## Finding a target Debye temperature among crystals of space group C2/m

The aim is to find, among 14 crystals of space group C2/m, one with a Debye temperature of 501.5 K (tolerance 20.0 K). Each candidate is calculated in turn with PET-OMat-S in UPET. For reference, here is the mean nearest-neighbour distance of every candidate, taken from earlier calculations:

```
candidate   mean nearest-neighbour distance (Å)
Ti2SiGe                                  2.6204
Ru3OsP8                                  2.2909
Co4RuSi10                                2.3020
NaLiGa8                                  2.6887
CoCu2                                    2.4789
FeAuB8                                   1.7743
Ni3Sb4                                   2.6027
YIn5N6                                   2.3321
Ti4CrWN6                                 2.0909
Nb4C3N2                                  2.1029
CoCu3                                    2.4986
Cs3La2LuS6                               2.9672
Mg5SeS4                                  2.5989
TiTa4NbC4                                2.1749
```

For crystals of space group C2/m, previous results show a trend: larger mean nearest-neighbour distance, mostly lower Debye temperature. The choice of candidates follows it.

1. Starting with CoCu2, the Debye temperature comes out as 389.1 K.
2. Too low, so next a crystal with a smaller mean nearest-neighbour distance: Ru3OsP8 (2.2909 Å), which gives 589.4 K.
3. A linear estimate through the last two runs gives about 2.3734 Å in mean nearest-neighbour distance. The closest candidate not yet run is YIn5N6, at 2.3321 Å. It gives 469.9 K.
4. Since the value is too low, a smaller mean nearest-neighbour distance is needed. Co4RuSi10, with 2.3020 Å, gives 484.6 K.

This crystal meets the target within the tolerance. Total: four runs.